## Selection of a candidate from crystals that contain niobium on the basis of formation energy

This section describes a search among 8 crystals that contain niobium for a formation energy of -0.43 eV/atom (tolerance 0.09 eV/atom). Candidates were calculated sequentially with PBEsol in GPAW 26.7.0.

The table below gives the mean nearest-neighbour distance of each candidate, taken from earlier calculations.

```
candidate	mean nearest-neighbour distance (Å)
TaNb2Al9 (Immm)	2.705
Nb3W2Si3 (P6_3/mcm)	2.572
Lu2TaNbO8 (P2)	1.961
NbBiSe4 (P-4m2)	2.714
HfNbCl6 (Fm-3m)	2.423
Nb4AsP3 (C2)	2.525
ZrNb2WN4 (P3m1)	2.167
Na2TaNbO6 (P4mm)	2.053
```

Among crystals that contain niobium, a larger mean nearest-neighbour distance has in earlier results mostly gone with a higher formation energy. The selection of candidates was guided accordingly. Starting with NbBiSe4, the calculated formation energy is -0.32 eV/atom. This is too high, so a crystal with a smaller mean nearest-neighbour distance was chosen next: TaNb2Al9, with a mean nearest-neighbour distance of 2.705 Å. It gives -0.39 eV/atom. This crystal meets the requirement, and no further candidates were examined.